Search log for TiSi (Cmmm): which biaxial strain in the (001) plane gives a Fermi velocity of 3.872 ×10⁵ m/s, with a tolerance of 0.040 ×10⁵ m/s? Each point is a PW91 calculation in FLEUR MaX-R8.1. Relaxation of the structures was done separately, with PBE, ahead of these runs. We can run at 0, +1.5, +3 and +4.5 %, with nothing in between.

First run at 0 %: 4.294 ×10⁵ m/s. With the starting run at the edge of the range and its value too high, all remaining candidates lie on one side. Result for +1.5 %: 4.110 ×10⁵ m/s. A straight line through the last two runs reaches the target near +3.4 %. The nearest available setting is +3 %, which gives 3.865 ×10⁵ m/s. +3 % gives 3.865 ×10⁵ m/s, which meets the target of 3.872 ×10⁵ m/s. That ends the search, after three runs.